## Finding the strain along [100] under uniaxial stress that gives Si5GeSn2 (Cm) a wanted volume per atom

At which strain along [100] under uniaxial stress does the volume per atom of Si5GeSn2 (Cm) reach 24.48 Å³, within 0.02 Å³? We answer this with GFN1-xTB calculations in tblite. Only the settings -2, -1, 0, +1 and +2 % are available for runs.

The search begins at 0 %, which gives 24.29 Å³. Because stretching a crystal usually gives it more volume, a value that is too low points to +1 %. That run gives 24.38 Å³.

A linear estimate from the last two runs points to about +2.1 %, so we run at +2 %, the closest setting, and get 24.47 Å³. This is within the tolerance, so the search stops here.